This section looks for the biaxial strain in the (0001) plane that gives ZnS (wurtzite) a static permittivity of 9.48, within 0.05. All runs use PBE in VASP 6.6.1. Calculations are available only at -2.4, -1.2, 0, +1.2 and +2.4 %.

The first run is at 0 %. It gives 9.23. The result is too low. A single run cannot show the direction. The next run is at -2.4 %, and it gives 8.82. A straight line through the last two runs reaches the target at about +1.5 %. The nearest available setting is +1.2 %. It gives 9.48. The result matches the target of 9.48 within the tolerance. No further run is needed.